This entry seeks the pressure at which CdSnS2 (P4mm) has a lattice parameter c of 3.69 Å. A deviation of 0.01 Å is accepted. The runs use rev-vdW-DF2 in VASP 6.6.1. Runs are available only at the following settings: 0, 0.5, 1 and 1.5 GPa.

The first run, at 1 GPa, gives 3.74 Å. The result up to now is too high. The relevant fact is that pressure usually shortens the lattice parameters. This points toward 1.5 GPa. At 1.5 GPa the value is 3.68 Å. This is close enough to the target. No further runs are needed.